Calculations with PBE in the unnamed code were used to find, among 8 caesium vacancies, one whose defect formation energy is 4.2 eV, within 0.1 eV. One candidate was calculated at a time.

For each candidate the outward shift of the neighbours was known beforehand from earlier calculations, as shown in the following table.

| candidate | crystal structure | defect | mean outward shift of neighbours (Å) |
|---|---|---|---|
| Cs2Tl2Cl3F3 | R3m | Cs vacancy (12-fold site), cell of 29 atoms | 0.096 |
| Cs4PBr | R-3m | Cs vacancy (next to 1 Br, 6 Cs and 3 P), cell of 23 atoms | -0.159 |
| CsCaCl3 | Cmmm | Cs vacancy, −1.5% biaxial strain in the (110) plane, cell of 29 atoms | 0.111 |
| Cs2SnCl6 | Fm-3m | Cs vacancy, cell of 35 atoms | 0.071 |
| CsLaZnTe3 | Cmcm | Cs vacancy, cell of 35 atoms | 0.003 |
| CsCu2Br3 | Cmcm | Cs vacancy, cell of 23 atoms | 0.035 |
| Cs4PtIrF12 | P-3m1 | Cs vacancy (site 2 of 2), cell of 35 atoms | 0.102 |
| Cs2PtCl6 | Fm-3m | Cs vacancy, cell of 35 atoms | 0.059 |

For caesium vacancies, a larger outward shift of the neighbours has been found in earlier results to go mostly with a higher defect formation energy. The choice was guided by this.

The first calculation was done for the Cs vacancy in CsLaZnTe3 and gave a defect formation energy of 3.0 eV. To bring the result up, the Cs vacancy in Cs2SnCl6 was taken next, as its outward shift of the neighbours of 0.071 Å is larger. It gave 5.6 eV. A straight line through the last two results puts the target at an outward shift of the neighbours of about 0.034 Å. Of the candidates left, the Cs vacancy in CsCu2Br3 comes nearest (0.035 Å), and it gave 3.1 eV. The last two results, joined by a straight line, reach the target at an outward shift of the neighbours of about 0.051 Å. The candidate nearest to this, the Cs vacancy in Cs2PtCl6 (0.059 Å), gave 5.4 eV. Based on the runs so far and the rule that guided them, an outward shift of the neighbours between 0.035 Å and 0.059 Å would be required. None of the remaining candidates lies in that interval, so the search has been ended. The Cs vacancy in CsCu2Br3 came closest, at 3.1 eV.